To find the pressure at which the Fermi velocity of HfN (rock salt) comes to 10.691 ×10⁵ m/s within 0.008 ×10⁵ m/s, we ran PBE calculations in VASP. Only the settings 0, 1.5, 3 and 4.5 GPa were available for the runs.

The search began at 0 GPa. The result was 10.639 ×10⁵ m/s. After the first run at the end of the range gave too low a value, the only settings left were on one side of it. We ran 1.5 GPa next. The result was 10.693 ×10⁵ m/s. This was within the tolerance, so the search ended after two runs. An interpolation between the runs gave about 1.44 GPa as the setting for exactly 10.691 ×10⁵ m/s.